Using WC in ABINIT, I searched for the pressure at which the band gap of Ba3ZnP2S (P4/mmm) equals 0.19 eV, within a tolerance of 0.01 eV. Before these calculations, the structures were relaxed with PBE. Runs are possible only at the following settings: 0, 0.5, 1 and 1.5 GPa.

The first run, at 0 GPa, gave 0.26 eV. With the extreme setting of the first run giving too high a result, every remaining candidate lay on a single side of it. Of these, 1 GPa was tried next, and the calculation returned 0.19 eV. As this is within the tolerance, no further runs were needed. The search took two runs in total.